To find which of 14 crystals that contain vanadium reaches a volume per atom of 16.2 Å³ within 0.2 Å³, the candidates are calculated one by one with TPSS in VASP.

Listed below is the mean atomic mass of each candidate, which is already known.

| candidate | structure | mean atomic mass (u) |
|---|---|---|
| TaNbVN3 | P3 | 61 |
| VSi2 | P6_222 | 36 |
| V2Al | I4/mmm | 43 |
| Ta3Nb2VN6 | P31m | 72 |
| LaVO4 | I4_1/amd | 42 |
| VN | wurtzite | 32 |
| ZrVCN | R3m | 42 |
| VO2 | P4_2/mnm | 28 |
| V4CN3 | Pm-3m | 32 |
| ZrV2 | cubic Laves | 64 |
| TiVIrMo | F-43m | 97 |
| VW3Si4Ge4 | Imm2 | 84 |
| HfV2 | cubic Laves | 93 |
| TiV2 | cubic Laves | 50 |

As earlier results for crystals that contain vanadium show, those with a higher mean atomic mass tend to have a larger volume per atom, which serves as a guide in choosing candidates. With TiV2 as the first candidate, the result is 14.6 Å³. Since the value is too low, a crystal with a higher mean atomic mass is chosen next. This is ZrV2, with 64 u, and it gives 16.1 Å³. The tolerance is satisfied, which identifies this crystal as the one the search was looking for.